## On locating a prescribed density of states at the Fermi level among crystals of space group Pm-3m

One of 13 crystals of space group Pm-3m with a density of states at the Fermi level of 0.81 states/eV per atom, within a tolerance of 0.04 states/eV per atom, is sought. The candidates are calculated in turn with PBE, using the unnamed plane-wave code.

The mean atomic mass of each candidate is already known and is listed in the table below.

```json
[
  {"candidate": "Zr3NbC4", "mean atomic mass (u)": 51.8},
  {"candidate": "GdB6", "mean atomic mass (u)": 31.7},
  {"candidate": "Hf3NbC4", "mean atomic mass (u)": 84.6},
  {"candidate": "Pt4C", "mean atomic mass (u)": 158.5},
  {"candidate": "Ir4C", "mean atomic mass (u)": 156.2},
  {"candidate": "Fe4C", "mean atomic mass (u)": 47.1},
  {"candidate": "Ru4C", "mean atomic mass (u)": 83.3},
  {"candidate": "LaB6", "mean atomic mass (u)": 29.1},
  {"candidate": "YB6", "mean atomic mass (u)": 22.0},
  {"candidate": "NbV3C4", "mean atomic mass (u)": 36.7},
  {"candidate": "NdB6", "mean atomic mass (u)": 29.9},
  {"candidate": "Pd4C", "mean atomic mass (u)": 87.5},
  {"candidate": "Ta3NbC4", "mean atomic mass (u)": 85.5}
]
```

The selection makes use of the observation, from earlier results for crystals of space group Pm-3m, that a higher mean atomic mass is mostly accompanied by a higher density of states at the Fermi level.

The calculation is first performed for GdB6, yielding a density of states at the Fermi level of 0.23 states/eV per atom. A crystal with a higher mean atomic mass is needed because the last value is too low. The choice falls on Pd4C (mean atomic mass 87.5 u), which gives 0.82 states/eV per atom. The target of 0.81 states/eV per atom is met within the tolerance, and the search among the crystals ends here.